# Volume per atom of ScInSeO2 (P2/m) as a function of pressure

We asked at which pressure the volume per atom of ScInSeO2 (P2/m) reaches 14.52 Å³, to within 0.10 Å³, and answered this with PBEsol calculations in GPAW 26.7.0. Only the settings 0, 5, 10, 15 and 20 GPa are accessible in these calculations.

Starting at 5 GPa, we obtain 15.71 Å³.

Our value is too high. We know that pressure lowers the volume per atom, so the next setting to try is 15 GPa, and it yields 14.52 Å³.

This is within the tolerance of the target, and the search ends here.